Task: find which of 9 crystals that contain iridium had a maximum atomic spin moment of 0.4 μB, within 0.1 μB. The maximum atomic spin moment was calculated with revTPSS in VASP, one candidate at a time. The crystal structures had been relaxed with PBEsol before these calculations.

Known from previous calculations, the density of states near the Fermi level of the candidates was as follows.

| candidate | structure | DOS within 0.2 eV of the Fermi level (states/eV per atom) |
|---|---|---|
| Al5CoCuIrRu2 | Pm | 0.29 |
| AlCoIr2 | P3m1 | 1.08 |
| Al5CoNi2CuIr | Pm | 0.35 |
| NiAgIr6 | P-6m2 | 1.48 |
| MnInNiIr | F-43m | 0.57 |
| Al5CoCuPt2Ir | Pm | 0.31 |
| Co2RhIr | R-3m | 1.37 |
| Co3Ir | P-6m2 | 1.09 |
| Ag2PtIr | P4/mmm | 1.01 |

For crystals that contain iridium, earlier results showed density of states near the Fermi level and maximum atomic spin moment rising together: where the density of states near the Fermi level was higher, the maximum atomic spin moment was mostly larger as well. The candidates were chosen accordingly. The search began with AlCoIr2. Result: 1.2 μB. Result too high. Moved to a lower density of states near the Fermi level with MnInNiIr (0.57 states/eV per atom): 3.6 μB. MnInNiIr went the wrong way, against the rule of thumb. The density of states near the Fermi level evidently did not decide the result alone. Continued. To bring the value down toward the target, a lower density of states near the Fermi level was tried: Al5CoCuPt2Ir, at 0.31 states/eV per atom, which gave 0.6 μB. From a straight line through the last two points, the target lay at a density of states near the Fermi level of about 0.29 states/eV per atom. Al5CoCuIrRu2, at 0.29 states/eV per atom, was the closest match left, and it gave 0.4 μB. That matched the target of 0.4 μB within the tolerance, and the search among crystals stopped here.